Task: find the share of S replaced by Te at which PbS (rock salt) has a longitudinal speed of sound of 3.23 km/s, give or take 0.03 km/s. Each run uses PBEsol in SIESTA. The available settings are 0, 25, 50, 75 and 100 %. No others can be run.

The first run is at 50 %. It gives 3.33 km/s. The result lies above the target, and one run gives no direction. So we also run at 0 %, which gives 3.73 km/s. This is worse, not better. So we switch to the other side, at 75 %. There the value is 3.25 km/s. The target is met, so the search finishes.